It was to be determined at which pressure the mean nearest-neighbour distance of Sr2InCu3O7 (Pmmm) comes to 2.026 Å within 0.001 Å. Calculations were performed with UPET at the PET-MAD-S 1.6 level. Runs are available at 0, 2, 4 and 8 GPa only.

Initially, 4 GPa was used, and 2.011 Å was obtained.

So far the result is too low. It is known that pressure usually brings the atoms closer together. Accordingly, 0 GPa is chosen as the next setting, and 2.026 Å is obtained.

The tolerance is met, and the search is concluded with two runs in total.